**Searching crystals that contain titanium for a target mean nearest-neighbour distance**

Among 11 crystals that contain titanium, one with a mean nearest-neighbour distance of 2.43 Å, within 0.03 Å, is sought. Candidates are calculated one at a time with MS-PBEl in VASP. The mean atomic mass of each candidate is already known:

\begin{tabular}{lr}
\hline
candidate & mean atomic mass (u) \\
\hline
ZrTiO4 (I-4m2) & 33.85 \\
Ti2GaC (R-3m) & 44.37 \\
HfTiO4 (I-4m2) & 48.39 \\
ZrTiNi2Ge2 (P-4m2) & 66.96 \\
Ti2VSi2 (P4/mbm) & 40.57 \\
TiSiO4 (I-4m2) & 23.32 \\
TiNiGe (half-Heusler) & 59.73 \\
TiTaAl6 (P4/mmm) & 48.84 \\
Ti2GeC (P6\_3/mmc) & 45.09 \\
TiW (Cmmm) & 115.85 \\
TiTaSi2C4 (P3m1) & 41.63 \\
\hline
\end{tabular}

Among crystals that contain titanium, a higher mean atomic mass mostly goes with a larger mean nearest-neighbour distance, according to earlier results. The choice of candidate follows this.

ZrTiNi2Ge2 comes first. Its mean nearest-neighbour distance is 2.47 Å. That lies above the target. Choosing a lower mean atomic mass leads to TiNiGe, at 59.73 u, which gives 2.44 Å. This crystal meets the target within the tolerance, which ends the search.